I searched 12 crystals of space group R3m that contain oxygen for a band gap of 0.93 eV, with a tolerance of 0.20 eV, calculating one candidate at a time with LDA in CP2K. Before these calculations, the geometries had already been relaxed with PBEsol. The mean atomic mass is already known for every candidate, as listed below.

```
candidate  mean atomic mass (u)
MgZn3O4                      36
MnFeSO                       40
ScZnGaO4                     35
Mg2Zn3O5                     32
BiFeO3                       63
Ca3AsPO8                     27
MgScGaO4                     29
MgZn4O5                      37
Zn3Cd2O5                     50
Ca2Zn3O5                     36
K2BrClO6                     29
AlBiO3                       57
```

For crystals of space group R3m that contain oxygen, earlier results show that those with a higher mean atomic mass mostly have a smaller band gap, so I used that to guide the choice. I started with Ca2Zn3O5, which gives 1.23 eV. With the value too high, the next candidate is MgZn4O5, with a higher mean atomic mass (37 u). It yields 0.88 eV. That matches 0.93 eV, so this is the crystal I was after, found in two runs.